Calculations with PET-OMat-S in UPET were used to find the biaxial strain in the (010) plane that brings the strain normal to the plane of Fe3Co8Pd (P2/m) to 2.4 % within 0.3 %. Calculations are available only at -2, -1, +1 and +2 %.

A first run was made at +1 %. It gives -1.5 %. The result is too low. The side of the next step is fixed by the fact that a crystal that is stretched in a plane usually gets thinner across it, and the run at -1 % gave 1.3 %. Drawing a straight line through the last two points places the target at about -1.8 %. The run at -2 %, the nearest available setting, gives 2.5 %. This value lies within the tolerance of the target, and the search stops here.